Matching a required ionisation energy within films that contain germanium

This section searches 8 films that contain germanium for an ionisation energy of 5.56 eV ± 0.20 eV. Calculations use HISS in the unnamed plane-wave code, one candidate at a time. Crystal structures were relaxed with HSE06 before these calculations. For each candidate, the band gap from earlier calculations is listed below.

```
candidate          crystal structure    film  band gap (eV)
GeO2(10-11)                   P3_121  13.8 Å          3.028
Ga2GeTe(110)                   I-42d   4.2 Å          1.889
SrGeF6(110)                    Fm-3m  11.9 Å          8.187
K2Ge2Pb2O7(10-10)                P-3  10.0 Å          4.020
GeN2(001)                       Pa-3  11.7 Å          2.965
Ca2Ge3O8(110)                   C2/m   5.1 Å          5.784
Ag2GeTeS2(010)                  Imm2  11.9 Å          1.490
In2GeTe(110)                   I-42d   4.5 Å          1.959
```

Earlier results for films that contain germanium show that those with a larger band gap mostly have a higher ionisation energy. This guides the choice of candidates.

The search starts with GeN2(001), which gives 5.85 eV. Too high. Next candidate with a smaller band gap: In2GeTe(110) (1.959 eV), result 5.50 eV. This is the crystal being searched for, and the search ends.